Candidates from a set of 10 crystals that contain tin are calculated in turn, with r2SCAN in VASP 6.6.1, until one has a minimum direct gap within 0.05 eV of 2.73 eV. Relaxation of the structures was done separately, with PBEsol, before the present calculations. Known values of mean atomic mass for the candidates are listed below.

```
candidate            mean atomic mass (u)
LiSnBO4 (I-4)                        28.6
KScSn2O6 (Amm2)                      41.7
Zn2GeSn2O8 (C2/m)                    43.8
Si2Ge3SnN8 (Pm)                      36.1
Ge3Sn2Te4Se (Cm)                    104.5
BaSr2Sn3O9 (P4/mmm)                  54.2
ZnSnO3 (R3c)                         46.4
ZnSnO2 (P2_1/m)                      54.0
BaSn2PbO6 (Pmm2)                     67.8
ZrSn2PbO6 (Fm-3m)                    63.2
```

For crystals that contain tin, earlier results indicate that the minimum direct gap is mostly smaller where the mean atomic mass is higher. This serves as a guide.

1. Starting with Zn2GeSn2O8, the result is 2.36 eV.
2. This is too low, so a crystal with a lower mean atomic mass is next: Si2Ge3SnN8, with 36.1 u. It gives 2.70 eV.

The result matches the target of 2.73 eV within the tolerance. This crystal is the one looked for.